TiGa2O5 (C2/c), mean nearest-neighbour distance. Want 1.935 Å, within 0.001 Å. Will scan strain along [010] under uniaxial stress. optB88-vdW calculations in SIESTA. Settings are limited to -0.8, 0, +0.8 and +1.6 %. Other values cannot be run.

Initial setting 0 %. Got 1.929 Å. Value too low at this point. Stretching a crystal usually moves its atoms apart, so we try +1.6 % next. The run gives 1.935 Å. The result is within the tolerance. The search is finished after two runs.